The task is to find a pressure for Sc2Al2InN5 (Immm). At that pressure, the density should be 5.18 g/cm³, within 0.01 g/cm³. Calculations with SevenNet-l3i5 in SevenNet 0.13.0 answer this. The settings at which a calculation may be performed are restricted to 0, 1.5, 3, 4.5 and 6 GPa.

Start at 0 GPa. The result is 5.03 g/cm³. So far the result was too low. It is known that pressure raises the density. That pointed to 1.5 GPa as the next setting. The run gave 5.07 g/cm³.

A straight line through the last two runs reaches the target at about 5.6 GPa. The nearest available setting is 6 GPa. It gives 5.18 g/cm³. This result is within the tolerance. In total the search used three runs.